Using the pressure to bring the band gap of Na2S (antifluorite) to a wanted value

Problem: at which pressure does the band gap of Na2S (antifluorite) reach 2.61 eV, within 0.03 eV? We answer this with PBE calculations in the unnamed plane-wave code. Calculations are available only at the following settings: -1, 0, 0.3, 0.7, 1.5, 3, 5 and 10 GPa.

At −1 GPa, the first result is 2.32 eV. Here the first result is too low, and it came from an extreme setting. That leaves settings on one side only. Taking 0.3 GPa next, we obtain 2.48 eV. Next, a straight line through the two latest points suggests about 1.36 GPa. The nearest available choice, 1.5 GPa, yields 2.61 eV. With this result inside the tolerance, the search ends after three runs.